We want the share of Te replaced by Se at which MoTe2 (single layer) has a mean nearest-neighbour distance of 2.60 Å, to within 0.01 Å. The runs below use PBE in VASP. Keep in mind that the calculations are available at 0, 16.7, 50, 83.3 and 100 % and at no other settings.

Run 1 is at 100 % and yields 2.54 Å.

We began at the edge of the range of settings, and the value fell short. The search can only continue on the remaining side, and the next candidate is 50 %, giving 2.61 Å.

That meets the target within the tolerance, which ends the search after two runs.